**Identifying a crystal with a prescribed density of states near the Fermi level among crystals that contain carbon**

We searched among 9 crystals that contain carbon for one with a density of states near the Fermi level of 0.217 states/eV per atom, within 0.020 states/eV per atom, calculating the density of states near the Fermi level with PW91 in ABINIT 10.8.3 for one candidate at a time. The crystal structures used in these calculations had been relaxed beforehand with PBE.

The table below gives the known mean atomic mass for every candidate.

| candidate | mean atomic mass (u) |
|---|---|
| TiWCN (R3m) | 64 |
| VAlC2 (P3m1) | 25 |
| SrAu4TeC (R3m) | 145 |
| Si6SnC (R3m) | 37 |
| MoC (WC type) | 54 |
| SiC (NiAs type) | 20 |
| TiW4CN4 (P3m1) | 85 |
| TiMoCN (R3m) | 42 |
| SrAg4TeC (R3m) | 94 |

Among crystals that contain carbon, earlier results indicate that a higher mean atomic mass is mostly accompanied by a higher density of states near the Fermi level. This relation was used to select the next candidate.

The search started with SrAu4TeC, whose density of states near the Fermi level comes out as 0.644 states/eV per atom. The value exceeds the target, and we therefore selected MoC, whose mean atomic mass of 54 u is lower. Its calculation gives 0.213 states/eV per atom. The crystal thus meets the target of 0.217 states/eV per atom within the tolerance and is the one the search was aimed at.